The question is: what pressure brings the Grüneisen parameter of NbP (I4_1md) to 1.278, to within 0.006? The calculations use PBEsol in VASP. For this question, the set of allowed settings is fixed: 0, 3, 6 and 12 GPa.

We start at 3 GPa. The result is 1.359. The result is too high, and one point does not give a direction. A second run at 12 GPa gives 1.279. This result is within the tolerance, and the search ends after two runs.